# Finding the share of S replaced by Se that gives MgCdS2 (P3m1) a target lattice parameter c

The question here is at which share of S replaced by Se the lattice parameter c of MgCdS2 (P3m1) reaches 6.9004 Å, within 0.0200 Å, and we answer it with PBE calculations in VASP. The settings open to us are 0, 16.7, 66.7, 83.3 and 100 %, and no runs are possible in between.

The search begins at 0 %, where the value is 6.6737 Å.

The first run used the setting at the very end of the range, and its result came out too low. That leaves only the settings on one side of it, so the next run used 16.7 %, which gave 6.7341 Å.

Drawing a straight line through the last two results puts the target near 63 %, so we run at 66.7 %, the closest setting available, and get 6.8946 Å.

This lies within the tolerance of the target, so the search ends here, after three runs.